Using the unnamed code with PBEsol, I determine at which share of Pd replaced by Ni the volume per atom of CuPd2Sn (Pmmm) is 13.45 Å³, to within 0.10 Å³. My calculations are restricted to the settings 0, 25, 62.5, 87.5 and 100 %, so I cannot evaluate any value in between.

I begin with a run at 87.5 % and obtain 13.13 Å³. The value is below the target, and one run does not show the direction. A second run at 100 % gives 12.83 Å³.

Drawing a straight line through the last two runs puts the target at roughly 74 %. I take 62.5 %, the nearest available, and get 13.72 Å³. No available setting meets the tolerance. The target of 13.45 Å³ lies between the results for 62.5 % and 87.5 %, which are neighbouring settings, but neither result is close enough. The closer of the two is 62.5 %, at 13.72 Å³. A straight line between the two results reaches 13.45 Å³ at about 74 %.

The table below lists all runs described above, in the order in which I made them.

| share replaced (%) | volume per atom (Å³) |
|---|---|
| 87.5 | 13.13 |
| 100 | 12.83 |
| 62.5 | 13.72 |